Looking through point defects in crystals that contain gallium for a set maximum gap near the Fermi level

Among 10 point defects in crystals that contain gallium, we look for a maximum gap near the Fermi level of 0.252 eV, within 0.030 eV. Calculations with LDA in VASP handle one candidate at a time.

Earlier calculations already give the distance to the site's neighbours of each candidate. The table below lists them.

| candidate | crystal structure | defect | mean distance to neighbours (Å) |
|---|---|---|---|
| Ga5As3P2 | I-4m2 | Si-doped, cell of 30 atoms | 2.37 |
| GaAlSb2 | P-4m2 | Zn-doped, cell of 32 atoms | 2.59 |
| Al4GaAs5 | Imm2 | 20% Ge | 2.46 |
| GaInTeSe | R3m | 25% I, −1.5% biaxial strain in the (0001) plane | 2.81 |
| Al2Ga2SbP3 | R3m | Te-doped, cell of 32 atoms | 2.65 |
| AlGa5AsP5 | Pm | Sn-doped, cell of 24 atoms | 2.52 |
| MgGa2O4 | spinel | In-doped, cell of 28 atoms | 2.08 |
| AlGa2AsP2 | P3m1 | 12.5% Sn | 2.55 |
| Ga2AsP | R3m | S-doped, cell of 32 atoms | 2.43 |
| GaAs | wurtzite | C-doped, cell of 36 atoms | 2.01 |

For point defects in crystals that contain gallium, the distance to the site's neighbours and the maximum gap near the Fermi level tend to move in opposite directions. Earlier results show that a larger distance to the site's neighbours mostly means a smaller maximum gap near the Fermi level. The search follows that hint. We start with Sn-doped AlGa5AsP5. The calculation gives 1.067 eV. The result is too high. The next pick is Te-doped Al2Ga2SbP3, with a larger distance to the site's neighbours of 2.65 Å. It returns 0.307 eV. This is above the target. A candidate with a larger distance to the site's neighbours should help, and GaInTeSe with 25% I has one, at 2.81 Å. Its result is 0.251 eV. The result falls within the tolerance. This is the crystal the search set out to find.